Among 12 crystals of space group Amm2, a crystal with a bulk modulus of 189.00 GPa within 9.00 GPa is sought. The candidates are calculated one after another with PET-OMat-S in UPET. Values of the mean nearest-neighbour distance are available from earlier calculations for all candidates and are collected in the table below.

```
candidate    mean nearest-neighbour distance (Å)
Cd4TeSe2S                                   2.65
Ta2WMoN4                                    2.21
Al4SbAs2P                                   2.46
Cd3CoSe4                                    2.54
FeCo9                                       2.47
Co9Ag                                       2.45
YIrC2                                       1.89
Y2Re4SiGeC2                                 2.22
CoNi5Si2Ge                                  2.35
Mg6AuSb                                     2.89
Y3Hf3CoHg2                                  2.85
Co5RhW2                                     2.52
```

For crystals of space group Amm2, it is known from earlier results that the bulk modulus is mostly lower where the mean nearest-neighbour distance is larger. This relation served as a guide in the search. The first candidate is Cd3CoSe4, for which a bulk modulus of 45.58 GPa is obtained. The result lies below the target. Accordingly, Ta2WMoN4, whose mean nearest-neighbour distance of 2.21 Å is smaller, is calculated next and gives 350.00 GPa. Linear estimation based on the previous two results points to a mean nearest-neighbour distance of about 2.38 Å. Accordingly, CoNi5Si2Ge, with 2.35 Å, is calculated next, giving 190.01 GPa. This crystal is therefore the one that was sought, and the search was concluded after three runs.